Target: band gap of C (diamond) equal to 2.669 eV, within 0.030 eV. The thickness of a hydrogen-capped film with (110) faces needed is found from r2SCAN calculations in VASP. Relaxation of the structures had been done with PBEsol in advance. No settings other than 3.8, 5, 6.3 and 7.5 Å can be run.

Run 1, at 3.8 Å: 3.207 eV. The first run was made at an end of the available range and gave a value that was too high, so only settings on one side remain. 5 Å was run next and gave 2.774 eV.

Not far enough yet. The next run is at 7.5 Å: 2.579 eV. Since the target falls between the values at 5 Å and 7.5 Å, a run at 6.3 Å follows. Result: 2.689 eV. The result lies within the tolerance of the target, so the search was ended after four runs.